Dependence of the volume per atom of SiGe4SnPb2 (Amm2) on biaxial strain in the (010) plane

Calculations with r2SCAN in the unnamed code are used to identify the biaxial strain in the (010) plane that brings the volume per atom of SiGe4SnPb2 (Amm2) to 27.694 Å³, within 0.060 Å³. Calculations can be performed only at the following settings: -1.5, -0.75, 0, +0.75 and +1.5 %.

At −0.75 %, the first run produces a value of 27.867 Å³. It is known that stretching a crystal usually gives it more volume. As the value at this stage is too high, the search proceeds to −1.5 %, which gives 27.582 Å³. The search ends without a setting that meets the tolerance. The target of 27.694 Å³ falls between the values obtained for −1.5 % and −0.75 %, two neighbouring settings, and the nearer result is that of −1.5 %, namely 27.582 Å³. Interpolating linearly between them gives an estimate of about −1.21 %.